For PtSnS4 (P2/m) I looked for the biaxial strain in the (001) plane that gives a minimum direct gap of 1.034 eV, accepting a deviation of up to 0.010 eV. The calculations were done with PBE+D3(BJ) in GPAW. For this check, calculations are possible at -2, -1, 0, +1 and +2 % only, and I cannot add intermediate settings.

My first setting was 0 %, which gives 1.093 eV. Too high. A single run gives no direction, so I added a run at -2 % and got 0.957 eV. The straight line through the last two results meets the target at about -0.9 %. At -1 %, the closest setting, the result is 1.032 eV. This is close enough to the target of 1.034 eV, and the search ends after three runs.

For reference, I have collected all runs in the table that follows, in the order in which they were made.

```
strain (%),minimum direct gap (eV)
0,1.093
-2,0.957
-1,1.032
```